So we have 8 crystals of space group Pm to pick from. Target band gap: 3.02 eV, tolerance 0.05 eV. Calculations are PBE+D3 in CP2K 2026.2, one crystal at a time. One thing to know: the crystal structures came from an earlier relaxation with PBE. What we know going in is the mean atomic mass of every candidate:

\begin{tabular}{lr}
\hline
candidate & mean atomic mass (u) \\
\hline
KLiH2O2 & 13.3 \\
AlGa4In3As8 & 78.1 \\
AlGa4In3P8 & 56.1 \\
AlGa4In3N8 & 47.6 \\
Al4Ga4AsN7 & 35.0 \\
GaInSbAs & 95.3 \\
Al2GaIn2P5 & 50.8 \\
AlGa4In3Sb8 & 101.5 \\
\hline
\end{tabular}

For crystals of space group Pm, a higher mean atomic mass mostly goes with a smaller band gap. That is what earlier results show. So it guides our choice. For Al4Ga4AsN7, the band gap is 0.00 eV. That's our starting point. That's below the target. We go for a lower mean atomic mass: KLiH2O2, with 13.3 u. Result: 3.02 eV. Good. This is the crystal we wanted.